Out of 11 crystals of space group C2, the goal is one with a shear modulus of 71.38 GPa, within 2.00 GPa. Candidates are calculated one after another with MACE-MPA-0+D3(BJ) in MACE 0.3.16. From earlier calculations we already know the volume per atom of each candidate:

| candidate | volume per atom (Å³) |
|---|---|
| LaLuTa2O8 | 12.737 |
| LaYTaNbO8 | 13.176 |
| Si2GePbO8 | 14.941 |
| ZrHf2Ti2S10 | 20.631 |
| MgHfIn6O12 | 15.102 |
| AlGa5Sb4As2 | 26.566 |
| SiGe3Sn2N8 | 12.350 |
| SiSn2PbO8 | 13.844 |
| P4S3O3 | 19.016 |
| As4S3O3 | 20.577 |
| LaScNb2O8 | 12.550 |

A rule of thumb from earlier work on crystals of space group C2: where the volume per atom is larger, the shear modulus is mostly lower. This guides the choice here.

For AlGa5Sb4As2, the first one tried, the shear modulus is 27.94 GPa. That is too low, so the next candidate should have a smaller volume per atom: As4S3O3, with 20.577 Å³. It gives 9.50 GPa. The result for As4S3O3 moved away from the target. The volume per atom is a guide here, not the whole story. We are below the target, so I chose SiGe3Sn2N8, which has a smaller volume per atom (12.350 Å³). The calculation gives 71.49 GPa. So this crystal is the one, found after three runs.